This section finds the biaxial strain in the (0001) plane that gives LiNbO3 (R3c) a density of 4.57 g/cm³. The tolerance is 0.01 g/cm³. PET-OMat-S calculations in UPET are used. Calculations can be done at -2, -1, 0, +1 and +2 % only.

A first calculation at 0 % yields 4.44 g/cm³. So far the value is too low. We know that stretching a crystal usually lowers its density. The search therefore moves to -1 % and obtains 4.50 g/cm³. Drawing a straight line through the last two results gives about -2.2 %. At -2 %, the nearest setting, the result is 4.57 g/cm³. That is close enough to 4.57 g/cm³. No further runs are needed.